Our goal is a crystal with a maximum zone-centre phonon frequency without LO shift of 207 cm⁻¹, allowing 20 cm⁻¹ either way. There are 15 crystals of space group I-4m2 to choose from, and each calculation, done with PET-MAD-S 1.6 in UPET 0.3.1, covers one of them.

We start from the mean nearest-neighbour distance of the candidates, which earlier calculations provide:

```
candidate	mean nearest-neighbour distance (Å)
Hf2Si3Ge5	2.465
W4CS	2.229
LuSc2AlN4	2.154
ZrHf2TiN4	2.226
TlAuTe2	2.908
YSc2InN4	2.260
ZrTiW2N4	2.144
GaIn2P3	2.470
Si2GeSnC2	2.066
GeSb2S4	2.703
Al5In2As7	2.490
Sc2GeTe2Se2	2.793
GaInGeS4	2.459
Ga2InSb3	2.696
Ga2CuAsS2	2.338
```

To choose the next candidate, we use a trend from earlier results for crystals of space group I-4m2: where the mean nearest-neighbour distance is larger, the maximum zone-centre phonon frequency without LO shift is mostly lower.

Our first calculation is for LuSc2AlN4, and it gives a maximum zone-centre phonon frequency without LO shift of 641 cm⁻¹.

That's above the target. Next is GeSb2S4, whose mean nearest-neighbour distance is larger at 2.703 Å, and it gives 228 cm⁻¹.

Since the result exceeds the target, the next candidate has a larger mean nearest-neighbour distance. This is Sc2GeTe2Se2 (2.793 Å), which gives 212 cm⁻¹.

So this crystal is the one we were looking for.